Goal: find which of 14 films with (100) faces that contain germanium has a work function of 4.419 eV, within 0.040 eV. Candidates are calculated one at a time with r2SCAN in VASP. The mean nearest-neighbour distance of each candidate is known from earlier calculations:

\begin{tabular}{lrrr}
\hline
candidate & crystal structure & film & mean nearest-neighbour distance (Å) \\
\hline
Cu2GeSe3(100) & Imm2 & 7.9 Å & 2.35 \\
NaAlGe(100) & P4/nmm & 10.4 Å & 2.74 \\
SrPtGe3(100) & I4mm & 9.0 Å & 2.64 \\
NiRuSiGe(100) & P2\_1 & 4.6 Å & 2.33 \\
TiNiSiGe(100) & Pmn2\_1 & 7.7 Å & 2.41 \\
Si2GeSnC2(100) & I-4m2 & 6.9 Å & 2.00 \\
NbWSi2Ge2(100) & C2/m & 4.1 Å & 2.53 \\
Ru2SiGe(100) & P2\_1 & 9.5 Å & 2.43 \\
TiNiGe2(100) & Pmn2\_1 & 3.9 Å & 2.44 \\
PtRuSiGe(100) & P2\_1 & 9.6 Å & 2.48 \\
Ti2SiGe(100) & C2/m & 8.7 Å & 2.63 \\
LaScGe(100) & I4/mmm & 8.6 Å & 2.93 \\
NiPdSiGe(100) & Pmn2\_1 & 6.7 Å & 2.32 \\
LaPd2Ge2(100) & I4/mmm & 4.3 Å & 2.56 \\
\hline
\end{tabular}

For films with (100) faces that contain germanium, earlier results link a larger mean nearest-neighbour distance mostly to a smaller work function. The next candidate is chosen accordingly.

1. Run 1, Ti2SiGe(100): 3.721 eV.
2. The result is below the target, so the next candidate has a smaller mean nearest-neighbour distance. NiRuSiGe(100), at 2.33 Å, gives 4.443 eV.

This crystal is therefore the one looked for. Search complete after two runs.